Picking one of the arsenic-doped crystals by its substitution energy

The task is to find which of 12 arsenic-doped crystals has a substitution energy of 1.541 eV, within 0.100 eV. The substitution energy is calculated one candidate at a time with r2SCAN+rVV10 in the unnamed code.

Earlier calculations give the distance to the site's neighbours for every candidate, listed here:

```
candidate   crystal structure                      defect  mean distance to neighbours (Å)
Al4C3                    R-3m  As-doped, cell of 63 atoms                           2.3167
W4SeS7                   P3m1  As-doped, cell of 48 atoms                           2.5394
SnS2                CdI2 type  As-doped, cell of 27 atoms                           2.5115
W2SeS3                  P-3m1  As-doped, cell of 36 atoms                           2.5325
Mo4Te4Se3S               P3m1  As-doped, cell of 36 atoms                           2.5408
GaN                  wurtzite  As-doped, cell of 36 atoms                           2.1459
CdGeP2                  I-42d  As-doped, cell of 32 atoms                           2.4071
LaNi2SiSn                I4mm  As-doped, cell of 25 atoms                           2.4268
FeGe2                  I4/mcm  As-doped, cell of 24 atoms                           2.9115
Si5Sn                    P3m1  As-doped, cell of 24 atoms                           2.5364
CdSe                rock salt  As-doped, cell of 54 atoms                           2.7865
BiFeO3                    R3c  As-doped, cell of 40 atoms                           2.1598
```

The choice is guided by earlier results for arsenic-doped crystals: in those, a larger distance to the site's neighbours mostly came with a lower substitution energy. I started with As-doped Mo4Te4Se3S, which gives 0.579 eV. The value is too low. Going to a smaller distance to the site's neighbours leads to As-doped CdGeP2 at 2.4071 Å, which gives 1.539 eV. That is close enough to 1.541 eV, so the search stops with this crystal.